## Finding the pressure that gives GeSn2C (Pmn2_1) a chosen lattice parameter a

Suppose we need the lattice parameter a of GeSn2C (Pmn2_1) to be 3.8679 Å, to within 0.0030 Å. At which pressure does that happen? Calculations with PBEsol in the unnamed code can tell us. Keep in mind that runs can only be done at the following settings: 0, 1, 2 and 3 GPa.

Our first try is at 0 GPa, and it gives 3.8831 Å.

So far the value is too high. Since pressure usually shortens the lattice parameters, the next setting should lie on the side this points to, so we try 1 GPa. It gives 3.8662 Å.

Since this lies within the tolerance, no further runs are needed.

By interpolating between the runs, we estimate that exactly 3.8679 Å is reached at about 0.90 GPa.